Finding the share of S replaced by Se that gives SnS2 (Fd-3m) the transverse speed of sound we want

We run SevenNet 0.13.0 with SevenNet-l3i5 on SnS2 (Fd-3m) and change the share of S replaced by Se until the transverse speed of sound lands on 1.58 km/s, within 0.03 km/s. The settings we can actually compute are 0, 25, 62.5, 75 and 100 %, and that is the full list.

The first run, at 0 %, gives 2.21 km/s. Starting at an end of the range, we get a value that is too high. That leaves one direction to search in. 25 % comes next and gives 1.99 km/s.

The linear estimate from the last two runs puts the target at about 72 %. So we go to 75 %, the nearest setting we have, which gives 1.68 km/s. If we draw a straight line through the last two points, it reaches the target near 91 %. We run the closest available setting, 100 %, and get 1.57 km/s. Close enough: the result sits within the tolerance, so the search ends here.